## The Young's modulus of crystals that contain cadmium: a search for a wanted value

Which of these 13 crystals that contain cadmium has a Young's modulus of 67 GPa, within 2 GPa? To find out, we calculate the Young's modulus candidate by candidate, with Stillinger-Weber in LAMMPS. From earlier calculations, the volume per atom of each candidate is already known. The values are listed below.

| candidate | volume per atom (Å³) |
|---|---|
| CdTe (P6_422) | 32.06 |
| Cd2SeS (Pmn2_1) | 26.23 |
| Zn3CdS4 (P3m1) | 20.96 |
| Zn6CdTe5Se2 (R3m) | 27.38 |
| Cd6Te4SeS (P3) | 31.22 |
| Cd5HgSe3S3 (Cm) | 26.29 |
| CdHg2Te3 (P3m1) | 33.79 |
| CdHgS2 (Cm) | 24.98 |
| ZnCd3SeS3 (Pmm2) | 24.29 |
| Cd4Hg2Se5S (P3m1) | 27.34 |
| CdHgTeS (P3m1) | 28.99 |
| Zn5Cd2S7 (R3m) | 21.13 |
| Cd2Hg2Se3S (Pm) | 27.16 |

To choose among the candidates, we use a trend seen in earlier results for crystals that contain cadmium: those with a larger volume per atom mostly show a lower Young's modulus. We begin with CdHg2Te3, which gives 43 GPa. The result is below the target. We therefore choose a candidate with a smaller volume per atom, namely CdHgTeS at 28.99 Å³, and obtain 55 GPa. A linear estimate gives a volume per atom of about 24.19 Å³. Among the remaining candidates, ZnCd3SeS3 comes closest at 24.29 Å³. It gives 98 GPa. The last two results give a linear estimate. The target should lie at a volume per atom of about 27.68 Å³. Among those left, Zn6CdTe5Se2 is closest at 27.38 Å³. It yields 64 GPa. From a linear estimate based on the last two runs, the target should lie at a volume per atom near 27.11 Å³. The closest candidate left is Cd2Hg2Se3S, with 27.16 Å³. Its result is 68 GPa. The result lies within the tolerance, which makes this the crystal sought. No further candidates need to be checked.